# Finding the pressure that gives Cd2SnTeSe2 (P3m1) a desired density

The aim here is to find the pressure at which Cd2SnTeSe2 (P3m1) has a density of 7.19 g/cm³ to within 0.03 g/cm³. We address this with PBE in VASP. Runs are available at 0, 1.5, 3 and 6 GPa and at no other settings.

At 0 GPa, the starting point, the result is 6.55 g/cm³. The value so far is too low. Since pressure raises the density, the next run moved to 3 GPa, which gave 6.90 g/cm³. A straight line through the last two runs reaches the target at about 5.5 GPa. The nearest available setting is 6 GPa, which gives 7.19 g/cm³. This meets the target of 7.19 g/cm³ within the tolerance, which concludes the search.